The question was at which biaxial strain in the (10-10) plane the Fermi velocity of FeNiTe2 (P-3m1) would be 2.99 ×10⁵ m/s, with a tolerance of 0.01 ×10⁵ m/s. It was answered by runs with LDA in CP2K 2026.2. The available settings were limited to -4.5, -3, -1.5 and 0 %, and no runs were made at other values.

At -3 %, the starting point, the result was 3.05 ×10⁵ m/s. The result exceeded the target, but one run alone did not indicate the direction. A second run at -4.5 % gave 3.08 ×10⁵ m/s. From the last two runs, a linear estimate placed the target at roughly 0.0 %. The nearest setting available was 0 %, which gave 2.92 ×10⁵ m/s. A linear estimate from the last two runs gave about -2.0 %, and the calculation was therefore made at -1.5 %, the nearest setting, yielding 2.99 ×10⁵ m/s. The result lay within the tolerance around the target of 2.99 ×10⁵ m/s, so no further run was made.